## Hunting through crystals of space group P6_3mc for a target band gap

Which of 9 crystals of space group P6_3mc has a band gap of 0.656 eV, within 0.060 eV? I calculated the band gap with r2SCAN in VASP 6.6.1, one candidate at a time. The structures themselves come from an earlier relaxation with PBE+D3(BJ).

I started from the known mean atomic mass of each candidate:

| candidate | mean atomic mass (u) |
|---|---|
| TiSeS | 52.97 |
| SnS2 | 60.94 |
| TaSeS | 97.33 |
| NbBiC2 | 81.48 |
| MoTeSe | 100.84 |
| HfSeS | 96.51 |
| WTeS | 114.50 |
| BiTeI | 154.49 |
| NbSbC2 | 59.67 |

To pick the next candidate, I leaned on a pattern seen in earlier results for crystals of space group P6_3mc: where the mean atomic mass is higher, the band gap is mostly larger as well. The first candidate is BiTeI, and its band gap comes out as 1.421 eV. The value is too high, so the next candidate has a lower mean atomic mass: WTeS, at 114.50 u, giving 0.604 eV. This crystal fits the target of 0.656 eV, and I stopped there after two runs.